The question was at which strain along [001] under uniaxial stress the volume per atom of TaV2 (cubic Laves) reaches 15.134 Å³, to within 0.005 Å³. I've tried to answer it with PBE calculations in GPAW. The calculations can only be run at -1.5, -0.75, 0, +0.75 and +1.5 %.

I started at 0 %, which gave 15.178 Å³. So far the value had come out too high. As stretching a crystal usually gives it more volume, the sensible next step was -1.5 %, and that run gave 15.133 Å³. That falls within the tolerance, so no further runs were needed. Exactly 15.134 Å³ would, by interpolation between the runs, correspond to about -1.467 %.